**Finding the strain along [1-100] under uniaxial stress that gives Ga7Te10 (R32) a chosen density**

Problem: find the strain along [1-100] under uniaxial stress for which the calculated density of Ga7Te10 (R32) lies within 0.008 g/cm³ of 5.212 g/cm³. Method: MACE-MPA-0, in MACE 0.3.16. Only the following settings are available for runs: -2.4, -1.2, 0, +1.2 and +2.4 %.

Starting at 0 %, we find 5.137 g/cm³. The value so far is too low. Since stretching a crystal usually lowers its density, the next setting should be -1.2 %. The run at -1.2 % gives 5.174 g/cm³.

A straight line through the last two runs reaches the target at about -2.4 %. The nearest available setting is -2.4 %, which gives 5.213 g/cm³. This result is close enough to the target of 5.212 g/cm³, and we stop here after three runs.